At which biaxial strain in the (0001) plane does the volume per atom of GaInS2 (P-3m1) reach 24.331 Å³, give or take 0.050 Å³? Calculations with PBE+D3(BJ) in VASP can answer that. The choice is limited to the settings that can actually be calculated, namely -1.5, -0.75, 0, +0.75 and +1.5 %.

A first calculation at 0 % yields 23.816 Å³. The value so far is too low. Since stretching a crystal usually gives it more volume, the next setting to try is +0.75 %, which gives 24.068 Å³. The linear estimate from the last two runs is about +1.53 %. The nearest setting to that is +1.5 %, and the run there gives 24.318 Å³. This meets the target of 24.331 Å³ within the tolerance, so no further runs are needed. In all, the search took three runs.